# Finding the pressure that gives FeCoNiPt (Pmmm) a set lattice parameter a

Find, with PBE in VASP, the pressure that gives FeCoNiPt (Pmmm) a lattice parameter a of 3.627 Å within 0.002 Å. The calculations can be run at 0, 1.5, 3, 4.5 and 6 GPa and at no other setting.

The first run, at 0 GPa, gives 3.637 Å.

Value too high. Since pressure usually shortens the lattice parameters, next: 1.5 GPa, giving 3.628 Å. This matches 3.627 Å within the tolerance. The search ends after two runs.